The study searches 10 crystals of two elements for one with a minimum direct gap of 0.5 eV, within 0.1 eV. We compute the minimum direct gap for one candidate after another, using PW91 in Quantum ESPRESSO 7.5. We take the crystal structures as relaxed with PBE and do not relax them again. The table lists the mean atomic mass of each candidate, which is already known.

```
candidate         mean atomic mass (u)
Nb2O5 (I4/mmm)                   37.97
Te5Se (C2)                      119.50
ZnCl2 (rutile)                   45.43
Si5Ge (P2/m)                     35.51
Si5Ge (P3m1)                     35.51
HfSe2 (P4_2/nmc)                112.14
SiGe (Pmma)                      50.36
SiGe (P3m1)                      50.36
K3Sb (P6_3/mmc)                  59.76
ZnS (P6_3mc)                     48.72
```

Earlier results for crystals of two elements show that those with a higher mean atomic mass mostly have a smaller minimum direct gap. This guides the choice of candidates.

For Nb2O5, the first candidate, we obtain a minimum direct gap of 1.1 eV. Since the value lies above the target, we choose a higher mean atomic mass and calculate K3Sb (59.76 u), which gives 0.4 eV. With this result the search finds its crystal and stops after two runs.